**Reaching a target transverse strain in Ca2Ni6P5 (I4/mmm) by varying the strain along [001] under uniaxial stress**

This study searches for the strain along [001] under uniaxial stress that brings the transverse strain of Ca2Ni6P5 (I4/mmm) to −0.4 %, to within 0.1 %, using MACE-MPA-0 calculations in MACE 0.3.16. Only the settings -3, -1.5, +1.5 and +3 % were available for the runs.

Starting from −1.5 %, the first result is 0.4 %.

At this point the result is too high. It is known that a crystal that is stretched in one direction usually shrinks across it. This points the search toward +1.5 %, where the value is −0.4 %. This meets the target of −0.4 % within the tolerance, so the search stops after two runs.